This section looks for the share of Sb replaced by As at which the mean nearest-neighbour distance of BSb (zinc blende) comes to 2.140 Å (to within 0.010 Å). The calculations use PBEsol in VASP 6.6.1. Only the settings 0, 25, 50, 75 and 100 % are available for calculation.

We begin at 75 %, which gives 2.107 Å. That is too low, and one run does not show which way to go, so a second run is made at 25 %. It gives 2.170 Å. The last two points, joined by a straight line, reach the target at about 49 %. The closest available setting, 50 %, gives 2.141 Å. This meets the target. The setting sought is 50 %, where the value is 2.141 Å, and three runs were needed to find it.